Here the question is at which pressure the mean nearest-neighbour distance of BaTiO3 (Amm2) comes to 2.078 Å (within 0.001 Å). Calculations with PBE in VASP provide the answer. Runs are available at 0, 3, 6 and 9 GPa and at no other settings.

A first run at 9 GPa returns 2.083 Å.

Because the first run was already at a limit of the range and came out too high, the remaining choices all fall on one side. 6 GPa was next in line and produced 2.078 Å.

That result lies within the tolerance, and no further runs were needed. The search took two runs in total.